## Crystals of four elements selected by their maximum zone-centre phonon frequency without LO shift

The aim is to find, among 9 crystals of four elements, a crystal with a maximum zone-centre phonon frequency without LO shift of 418.1 cm⁻¹, allowing 10.0 cm⁻¹. Calculations with MACE-MPA-0 in MACE 0.3.16 are done for one candidate after another.

The mean nearest-neighbour distance of every candidate is already known from earlier calculations and is collected below.

```
candidate   structure  mean nearest-neighbour distance (Å)
Ba3HfTi2O9       Cmm2                                2.131
ScZnGaC2        P-4m2                                2.238
ScPb2SbO6       Fm-3m                                2.191
KLaHf2S6       P4/mmm                                2.660
MgZnCdO3           Cm                                2.026
Zn4PbSeS4         R3m                                2.422
SmCuBiO4         I4mm                                2.177
VSi4SnC4         Imm2                                1.992
Hf3VCN3          Amm2                                2.212
```

Earlier results for crystals of four elements show that those with a larger mean nearest-neighbour distance mostly have a lower maximum zone-centre phonon frequency without LO shift. This trend guides the choice among the candidates. A first calculation on MgZnCdO3 yields 498.4 cm⁻¹. This is too high, so a crystal with a larger mean nearest-neighbour distance is chosen next: Ba3HfTi2O9, with a mean nearest-neighbour distance of 2.131 Å. It gives 745.1 cm⁻¹. Against the guiding tendency, Ba3HfTi2O9 ends up further from the target, a reminder that the mean nearest-neighbour distance is not all that counts. We carry on. Being above the target, this result leads us to KLaHf2S6, which has a larger mean nearest-neighbour distance of 2.660 Å. The calculation returns 412.1 cm⁻¹. This crystal is therefore the one being looked for, and the search stops.